Using SevenNet 0.13.0 with SevenNet-0, I searched for the thickness of a film with (10-10) faces at which the mean nearest-neighbour distance of MnBi (NiAs type) comes to 2.845 Å, within 0.002 Å. The settings we could run are 3.7, 7.5, 11.2 and 14.9 Å. Nothing in between was computed.

Run 1 at 11.2 Å comes out at 2.842 Å. That's too low, and one run doesn't show which way to go, so the next is at 7.5 Å. It gives 2.813 Å. Moving away from the target means turning back. At 14.9 Å the result is 2.846 Å. That is within the tolerance, so the search stops here.